Tuning ZnBeTeSe (P3m1) to a set in-plane stress through the biaxial strain in the (0001) plane

For ZnBeTeSe (P3m1), the biaxial strain in the (0001) plane is changed until the in-plane stress comes to −3.8 GPa, within 0.4 GPa. Method: MACE-MPA-0. Program: MACE. Runs are available only at -3, -1.5, +1.5 and +3 %.

At −1.5 %, the first run gives −1.8 GPa. The value is too high, and more stretching needs more tensile stress. So −3 % comes next. It gives −3.7 GPa. This meets the target of −3.8 GPa. No further runs.